The search asks which of 10 crystals that contain potassium has a formation energy of -2.8779 eV/atom, within 0.0900 eV/atom. The formation energy is calculated with PBE in the unnamed plane-wave code, one candidate at a time.

For each candidate, the mean nearest-neighbour distance is already available from earlier calculations and is collected in the table that follows.

| candidate | structure | mean nearest-neighbour distance (Å) |
|---|---|---|
| K2OsMoO6 | P4/mmm | 2.11 |
| KCaCO3F | P-6m2 | 1.78 |
| KSn2BiO6 | Fm-3m | 2.22 |
| K4ZnAs2 | R-3m | 2.94 |
| KNaNb2O6 | R3 | 2.05 |
| K4Cd2CS2 | P4/mmm | 2.89 |
| KLuAg8Sb4 | C2/m | 2.90 |
| K4Na2Al2AsP3 | Cm | 2.81 |
| K2SnPbI6 | P4/mmm | 3.40 |
| KBe2BO3F2 | R32 | 1.61 |

Earlier results for crystals that contain potassium show that those with a larger mean nearest-neighbour distance mostly have a higher formation energy, and this guided the choice of candidates. A first calculation, for KCaCO3F, returns -2.4566 eV/atom. The result is too high. A crystal with a smaller mean nearest-neighbour distance is chosen next, namely KBe2BO3F2, with 1.61 Å, and the calculation gives -2.8341 eV/atom. With this the search ended, since this crystal meets the target of -2.8779 eV/atom, after two runs in total.